We want to find the biaxial strain in the (0001) plane at which HfSe2 (CdI2 type) has a maximum zone-centre phonon frequency without LO shift of 204 cm⁻¹, to within 2 cm⁻¹. The calculations use optB88-vdW in VASP. Only the settings -3, -1.5, 0, +1.5 and +3 % can actually be computed here.

We start at -3 % and get 226 cm⁻¹. We started at the edge of the range and landed too high. From here the search can only go one way, so we try 0 %. This gives 212 cm⁻¹.

The last two runs, joined by a straight line, point to roughly +1.7 %. We take +1.5 %, the nearest option, which gives 204 cm⁻¹. This lands close enough to 204 cm⁻¹, and we stop.